Which of 10 crystals of space group I-4 comes to a maximum zone-centre phonon frequency without LO shift of 425.19 cm⁻¹, within 5.00 cm⁻¹? Calculations with PET-MAD-S 1.6+D3(BJ) in UPET, made one candidate at a time, answer this. The table below lists the mean nearest-neighbour distance of each candidate, taken from earlier calculations.

```
candidate,mean nearest-neighbour distance (Å)
Ga4SbAsP2,2.4030
ZnSnPbSe4,2.5547
AlGa4Sb5,2.6455
GaAsS4,2.1975
GaCu2BSe4,2.2009
AlGa4P5,2.3498
AlGaAg2S4,2.3285
AlGaAg2Se4,2.4537
AlGa4As5,2.4423
MoSnS4,2.2770
```

Earlier results show a tendency among crystals of space group I-4: a larger mean nearest-neighbour distance mostly goes with a lower maximum zone-centre phonon frequency without LO shift. This served as a guide for the choice. A first calculation for AlGa4Sb5 gave 312.46 cm⁻¹. This is too low, so I turned to a crystal with a smaller mean nearest-neighbour distance: AlGa4As5, whose mean nearest-neighbour distance is 2.4423 Å. It gave 352.85 cm⁻¹. With the result too low, a smaller mean nearest-neighbour distance was called for, and AlGaAg2S4 (2.3285 Å) came next, giving 429.86 cm⁻¹. That places the crystal within the tolerance, and the search among the candidates ended there.